We search 11 films that contain iridium for one with a density of states near the Fermi level of 1.16 states/eV per atom, within 0.03 states/eV per atom. One candidate at a time is calculated with r2SCAN in VASP. From earlier calculations, the mean nearest-neighbour distance of every candidate is already known:

\begin{tabular}{lrrr}
\hline
candidate & crystal structure & film & mean nearest-neighbour distance (Å) \\
\hline
Al4CoIr2(0001) & R-3m & 6.6 Å & 2.47 \\
CuIr(11-20) & R-3m & 8.0 Å & 2.55 \\
CdIr4(10-11) & R-3m & 4.7 Å & 2.58 \\
Al3Ir(11-20) & R-3m & 7.2 Å & 2.56 \\
IrW(001) & Pmma & 14.4 Å & 2.71 \\
ZrIr2MoSi2(100) & Pmn2\_1 & 7.6 Å & 2.44 \\
IrRu3(100) & Imm2 & 6.8 Å & 2.57 \\
IrSi2(111) & fluorite & 16.4 Å & 2.43 \\
Zr2Ir(101) & I4/mcm & 8.5 Å & 2.66 \\
GaNiIrBi(100) & Pmn2\_1 & 7.8 Å & 2.49 \\
MgIr2Si(110) & Heusler & 6.3 Å & 2.53 \\
\hline
\end{tabular}

Earlier results for films that contain iridium show that those with a larger mean nearest-neighbour distance mostly have a higher density of states near the Fermi level. This rule guides the choice of the next candidate. The first calculation is for ZrIr2MoSi2(100) and gives 0.68 states/eV per atom. The result is below the target. The next choice is a crystal with a larger mean nearest-neighbour distance: IrRu3(100), at 2.57 Å. It gives 1.25 states/eV per atom. Linear estimate from the last two results: mean nearest-neighbour distance about 2.55 Å. The nearest remaining candidate, CuIr(11-20) at 2.55 Å, gives 1.14 states/eV per atom. The result lies within the tolerance around the target, which makes this crystal the answer to the search.